Screening crystals that contain caesium by minimum direct gap

The runs below search 11 crystals that contain caesium for one with a minimum direct gap of 1.712 eV, within 0.100 eV. Candidates are taken in turn, and each is calculated with PBEsol in ABINIT. The calculations start from crystal structures that had previously been relaxed with PBE. The known mean atomic masses of the candidates are given in the table that follows.

```
candidate          structure  mean atomic mass (u)
CsPbCl3     cubic perovskite                  89.3
CsRbMg2Cl6             P-6m2                  48.0
CsPbBr2Cl             P4/mmm                 107.1
CsPbI3      cubic perovskite                 144.2
Cs5ICl4               P4/mmm                  93.3
CsBaBr2Cl             P4/mmm                  93.1
CsLiTa2O6              Fm-3m                  59.8
CsPbBr3     cubic perovskite                 116.0
Cs2Au2IBr5              Fmm2                 118.6
CsPbF3      cubic perovskite                  79.4
Cs2LiLaCl6             Fm-3m                  62.4
```

The choice of candidates followed a trend seen in earlier results for crystals that contain caesium, where a higher mean atomic mass mostly comes with a smaller minimum direct gap.

A first calculation, for CsRbMg2Cl6, returns 4.830 eV.

Being above the target, this calls for a higher mean atomic mass. The next candidate is therefore CsPbBr2Cl, whose mean atomic mass of 107.1 u leads to 1.712 eV.

This crystal is therefore the one the search was looking for, found after two runs.